Which strain along [010] under uniaxial stress brings the uniaxial stress of ZrPtSi2 (Pmc2_1) to 2.133 GPa, within 0.400 GPa? Calculations with PBEsol in VASP 6.6.1 can answer this. Runs are possible at -2, -1, +1 and +2 % and at no other settings.

At +2 %, the calculation gives 3.904 GPa. Because more stretching needs more tensile stress, and the current value is too high, the appropriate next step is +1 %. The run there gives 1.958 GPa. With the result inside the tolerance, the search stops at this point.